It is asked at which thickness of a film with (11-20) faces the mean nearest-neighbour distance of ZrHf3 (P-6m2) reaches 3.055 Å, within 0.002 Å. The question is answered by calculations with PET-OMat-S in UPET 0.3.1. The settings open to calculation are restricted to 4.8, 6.4, 8 and 9.6 Å.

A value of 2.951 Å results from the first run, at 4.8 Å.
The first run was made at the outermost setting available, and the value it gave lies below the target. Only settings on one side therefore remain, and the next run is made at 8 Å, which gives 3.050 Å.
The target has been approached but not reached, and the next run is accordingly made further on, at 9.6 Å. The result is 3.056 Å.
This value lies within the tolerance of the target, so the search is concluded after three runs.

The runs described above are listed in the table below in the order in which they were carried out.

\begin{tabular}{lr}
\hline
thickness (Å) & mean nearest-neighbour distance (Å) \\
\hline
4.8 & 2.951 \\
8 & 3.050 \\
9.6 & 3.056 \\
\hline
\end{tabular}